Finding the thickness of a film with (0001) faces that gives Co (hcp) a target density of states near the Fermi level

The density of states near the Fermi level of Co (hcp) depends on the thickness of a film with (0001) faces. Which thickness of a film with (0001) faces gives 0.901 states/eV per atom, within 0.002 states/eV per atom? LDA (VWN) calculations in FLEUR are used to find out. Structures were relaxed with PBEsol before these calculations. Runs are available only at 6, 9.9, 13.9 and 17.9 Å.

Run 1 at 17.9 Å gives 0.898 states/eV per atom.

The first run sat at an extreme setting and came out too low. That leaves settings on one side only. 13.9 Å is next. It gives 0.902 states/eV per atom.

Result: 13.9 Å, with 0.902 states/eV per atom. This meets the target.